Among 14 crystals of two elements, one with a density of 5.228 g/cm³, within 0.200 g/cm³, is to be found. Candidates are calculated one at a time with LDA in CP2K 2026.2. The mean atomic mass of each candidate is already known and is listed below.

\begin{tabular}{lrr}
\hline
candidate & structure & mean atomic mass (u) \\
\hline
TiC & P6\_3/mmc & 30 \\
GaAg3 & P-3m1 & 98 \\
FeF3 & ReO3 type & 28 \\
GeC & wurtzite & 42 \\
Si7Sn5 & P3m1 & 66 \\
SiSe2 & Pa-3 & 62 \\
SiGe & C2/m & 50 \\
TiCu2 & Cmcm & 58 \\
FeTe & rock salt & 92 \\
V3Bi2 & R-3m & 114 \\
Zn2Ge & antifluorite & 68 \\
CoSn2 & I4/mcm & 99 \\
As2Se3 & Pnma & 77 \\
FeTe & NiAs type & 92 \\
\hline
\end{tabular}

Among crystals of two elements, a higher mean atomic mass has mostly gone with a higher density in earlier results. The choice is guided by this.

A first calculation, for FeTe (rock salt), gives 7.920 g/cm³. The result is too high, so a crystal with a lower mean atomic mass is taken next: TiCu2, with 58 u. It gives 7.733 g/cm³. Above target, so the next candidate has a lower mean atomic mass: FeF3 at 28 u, giving 3.442 g/cm³. A straight line through the last two points meets the target at a mean atomic mass of about 40 u. GeC is taken as nearest, at 42 u, and gives 6.148 g/cm³. From a straight line through the two latest results, a mean atomic mass of about 37 u is expected to meet the target. TiC, with 30 u, is nearest among the remaining ones. Result: 4.321 g/cm³. The search ends without a match. From the results so far and the rule of the search, the wanted crystal should have a mean atomic mass between 30 u and 42 u, but none of the untried candidates falls in that range. The closest result was that of TiC, at 4.321 g/cm³.